### The pressure that gives PbSb2O6 (P-31m) a chosen lattice parameter c

Runs with MS2 in VASP 6.6.1 determine the pressure at which PbSb2O6 (P-31m) has a lattice parameter c of 5.1716 Å, within 0.0100 Å. Only the settings 0, 2.5, 5 and 7.5 GPa are available for this search.

A first run at 0 GPa returns 5.3471 Å. The current value is too high. It is known that pressure usually shortens the lattice parameters. This points the search to 5 GPa, and the run there gives 5.1651 Å. This meets the target of 5.1716 Å within the tolerance, so no further run follows.